Using VASP 6.6.1 and PBE+D3(BJ), we sought the biaxial strain in the (100) plane at which the in-plane stress of In4Se3S (Cm) comes to 2.00 GPa, with a tolerance of 0.20 GPa. No setting other than -3, -1.5, +1.5 and +3 % can be run.

At −1.5 %, the starting value is −1.23 GPa.
+3 % is run next, because the value is too low and more stretching needs more tensile stress. It gives 2.00 GPa.
This lies close enough to the target of 2.00 GPa, and the search is complete after two runs.